The question here is at which pressure the density of K (bcc) reaches 1.371 g/cm³, within 0.030 g/cm³. It is answered with r2SCAN+rVV10 calculations in VASP 6.6.1. Calculations for this entry are available only at 0, 2, 4 and 6 GPa.

The search begins at 2 GPa, where the result is 1.192 g/cm³. So far the result is too low. It is known that pressure raises the density, so 4 GPa is the natural next step, and it gives 1.392 g/cm³. This result lies within the tolerance, and the search ends.